Objective: one of 14 crystals of space group C2/m with a volume per atom of 52.137 Å³, to within 0.200 Å³. Method: PBEsol in VASP, one candidate per run. The mean atomic mass of each candidate is known beforehand and listed below.

| candidate | mean atomic mass (u) |
|---|---|
| LiFeO2 | 24 |
| Al8Sn3C3 | 43 |
| TiSn3O8 | 44 |
| Y3Al4N7 | 34 |
| Cu2Ag2TeO6 | 51 |
| Na2CO3 | 18 |
| Sr2FeTeO6 | 45 |
| Sr | 88 |
| Al4CdSnO8 | 33 |
| BaSr3F8 | 46 |
| Hf6CN5 | 96 |
| YTaO4 | 56 |
| Zr2HfN3 | 67 |
| AlIn2Cu3O6 | 45 |

For crystals of space group C2/m, a larger volume per atom is mostly found together with a higher mean atomic mass, according to earlier results. Candidates are chosen accordingly.

Starting with Y3Al4N7, the volume per atom is 11.258 Å³. The value falls short of the target. Sr, whose mean atomic mass is higher at 88 u, is calculated next. It gives 52.164 Å³. This crystal meets the criterion. The search ends after two runs.